At which biaxial strain in the (100) plane does the mean nearest-neighbour distance of Zr2Ti2NbN5 (Immm) reach 2.177 Å, within 0.001 Å? I answer this with r2SCAN calculations in VASP. Only the settings -1.5, 0, +1.5 and +3 % can be calculated here.

At 0 %, the first result is 2.186 Å.

So far the result is too high, and stretching a crystal usually moves its atoms apart. I therefore tried -1.5 % next and got 2.177 Å.

This falls within the tolerance, so I ended the search.